Here there are 9 crystals of space group R3, and the goal is the one whose band gap comes to 4.9 eV, within 0.1 eV. Each candidate is calculated separately with PBE0@PBE, using GPAW. The starting point is a set of structures relaxed with PBE, a different method from the one behind these results. Here is the mean atomic mass for each candidate, known before we start:

```
candidate   mean atomic mass (u)
Na2TaNbS6                  51.22
HfZn2SiO6                  43.33
TaNbH2O6                   37.19
AlGa5N6                    38.30
Mg2HfGeO6                  39.57
Mg2SiSnO6                  29.14
Li2TaNbSe6                 76.16
Zn2GeSnO6                  41.81
Ge3Sn3N8                   49.01
```

Among earlier results for crystals of space group R3, those with a higher mean atomic mass mostly have a smaller band gap, so that is what guides the choice here. First up is Na2TaNbS6, which gives 2.5 eV. The value is too low. The next choice is therefore Mg2SiSnO6, which has a lower mean atomic mass of 29.14 u, and its result is 5.8 eV. The linear estimate from the last two results is a mean atomic mass of about 35.16 u. Of those left, TaNbH2O6 is nearest, with 37.19 u, and it comes out at 4.9 eV. So the search stops here, since this crystal is the one we were after, found after three runs.